This section searches for the biaxial strain in the (001) plane that gives IrTe2 (C2/m) a density of 10.24 g/cm³, within 0.01 g/cm³, using PET-MAD-S 1.6 in UPET. In this workflow the setting can take the values -1, 0, +1 and +2 % and nothing in between.

We start at +2 % and obtain 9.97 g/cm³. So far the result is too low, and stretching a crystal usually lowers its density. The search therefore moves to 0 %, on the side that corrects this, and obtains 10.15 g/cm³. The linear estimate from the last two runs is about -1.0 %, so the next run is at -1 %, the nearest available setting. It gives 10.24 g/cm³. This meets the target within the tolerance, and the search is complete after three runs.